# Finding the right strain along [110] under uniaxial stress for a chosen volume per atom in GaP (zinc blende)

We look for the strain along [110] under uniaxial stress that gives GaP (zinc blende) a volume per atom of 21.02 Å³, within 0.01 Å³. Each run is a SevenNet-0 calculation in SevenNet. Runs were possible at a fixed set of settings only. These were -2, -1, 0, +1 and +2 %.

At −2 %, the calculation gives 20.73 Å³. The search tries −1 % next and gets 20.81 Å³. The reason for this choice is simple. The value was too low, and stretching a crystal usually gives it more volume. A linear estimate puts the target at roughly +1.6 %. We try +2 %, the nearest setting, and get 21.02 Å³. This is close enough to the target of 21.02 Å³. The search stops after three runs.